Finding a crystal with a set elastic constant C11 among crystals that contain silicon

For 15 crystals that contain silicon, PET-OMAD-S calculations in UPET determine the elastic constant C11 one crystal at a time until one matches 368.1 GPa within 10.0 GPa. From earlier calculations, the formation energy of every candidate is known:

```
candidate	formation energy (eV/atom)
ZrSiGe4N8 (R3m)	-0.4581
Si2Sn3Pb3 (P3m1)	0.2788
SiSn7 (P-43m)	0.0524
Ti3SiGe2 (P6_3/mmc)	-0.4880
Si14GeSn (P-42m)	0.0363
MoSiN2 (P4/mmm)	-0.0236
SiGePbC (P3m1)	0.6740
SiPb9 (R3m)	0.3169
NbWMo2Si8 (I-4m2)	-0.5492
Sc3GaSi (Pm-3m)	-0.1939
VW4Si10 (I4/mmm)	-0.4641
AlAgSiSe4 (I-4)	-0.5119
Ti2Ta3Si2C3 (R3m)	-0.6906
SiGe4Sn (P3m1)	0.0530
Ti2Ta2NbSi5 (R3m)	-0.3118
```

The search draws on a trend from earlier results: crystals that contain silicon with a higher formation energy mostly have a lower elastic constant C11.

The search begins with SiPb9, which gives 44.7 GPa. Since the value is too low, we move to a lower formation energy and calculate NbWMo2Si8 (−0.5492 eV/atom), which yields 402.3 GPa. A straight line through the last two results puts the target at a formation energy of about −0.4664 eV/atom. Among the remaining candidates, VW4Si10 comes nearest (−0.4641 eV/atom), and it gives 368.6 GPa. That matches the target of 368.1 GPa within the tolerance, and the search ends after three runs.